Here we have 12 crystals that contain barium, and we look for one with an elastic constant C12 of 110.73 GPa, within 3.00 GPa. The elastic constant C12 is calculated for one candidate at a time with PBEsol in GPAW 26.7.0.

Each candidate's formation energy is known from earlier calculations, as shown in this table:

```
candidate          structure  formation energy (eV/atom)
Ba2WMoO6               Fm-3m                     −2.4910
Ba3GeTe4               Pm-3m                     −1.1784
Ba3GeSe4              P4/mmm                     −1.4697
BaPbS2                  R-3m                     −1.3223
Ba2TiPbO6              Fm-3m                     −2.4788
BaCdC2O6                R-3m                     −1.8295
Ba3Si2              P4_32_12                     −0.4119
BaZrO3      cubic perovskite                     −3.3821
BaS                rock salt                     −2.1308
BaB6                   Pm-3m                     −0.4224
CsBa2AsBr2             P-6m2                     −1.6571
BaTe2S               P-42_1m                     −0.8530
```

Here is a helpful pattern from earlier results: among crystals that contain barium, the elastic constant C12 mostly falls as the formation energy rises. So we let the formation energy guide our choice. Our first candidate, Ba3Si2, gives 19.25 GPa. To bring the value up, we go to a crystal with a lower formation energy: Ba2WMoO6, at −2.4910 eV/atom. This gives 110.85 GPa. That is the crystal we wanted. The search ends here.